Among 9 crystals of four elements, the aim is a mean nearest-neighbour distance of 2.741 Å within 0.030 Å. Candidates are calculated one after another with PBE in GPAW. For each candidate, the table gives the known mean atomic mass.

<table>
<tr><th>candidate</th><th>structure</th><th>mean atomic mass (u)</th></tr>
<tr><td>Sr2HfTiO6</td><td>I4/m</td><td>50</td></tr>
<tr><td>TiCoNiMo</td><td>F-43m</td><td>65</td></tr>
<tr><td>HgSnTeSe</td><td>Ima2</td><td>131</td></tr>
<tr><td>RbKSn2I6</td><td>P4/mmm</td><td>112</td></tr>
<tr><td>Ba2InAgO4</td><td>P4/mmm</td><td>70</td></tr>
<tr><td>Mg3Pb3Se4S2</td><td>P4mm</td><td>90</td></tr>
<tr><td>LaZrGa2Pb2</td><td>Amm2</td><td>131</td></tr>
<tr><td>Mg2ZnCdSe4</td><td>P4mm</td><td>68</td></tr>
<tr><td>Pd2Ir2Si3Ge</td><td>Pm</td><td>94</td></tr>
</table>

Guiding the choice is a trend seen in earlier results for crystals of four elements: a higher mean atomic mass mostly goes with a larger mean nearest-neighbour distance.

The first candidate is TiCoNiMo, with a mean nearest-neighbour distance of 2.568 Å.

The next candidate, Ba2InAgO4, has a higher mean atomic mass (70 u), as the last result was too low. It gives 2.261 Å.

With Ba2InAgO4, the result moved away from the target, so factors other than the mean atomic mass play a part. The search goes on. The next candidate, RbKSn2I6, has a higher mean atomic mass (112 u), as the last result was too low. It gives 3.391 Å.

A straight line through the last two results puts the target at a mean atomic mass of about 88 u. Of the candidates left, Mg3Pb3Se4S2 comes nearest (90 u), and it gives 2.726 Å.

That is close enough to 2.741 Å, so the search stops after four runs.